## Finding the strain along [010] under uniaxial stress that gives La3Sc (Imm2) its wanted Fermi velocity

We ask at which strain along [010] under uniaxial stress the Fermi velocity of La3Sc (Imm2) reaches 2.066 ×10⁵ m/s, within 0.010 ×10⁵ m/s, and answer this with calculations using r2SCAN in the unnamed code. Only the settings -2.4, -1.2, 0, +1.2 and +2.4 % enter the calculations, so the answer must come from among them.

The search starts at 0 %, where the result is 1.934 ×10⁵ m/s. The value lies below the target. One run alone does not reveal the direction, so we try +1.2 % next and obtain 1.888 ×10⁵ m/s. From the last two runs, a linear estimate gives about -3.4 %. The nearest setting we can use is -2.4 %, which yields 2.060 ×10⁵ m/s. This meets the target of 2.066 ×10⁵ m/s within the tolerance, so no further runs are needed.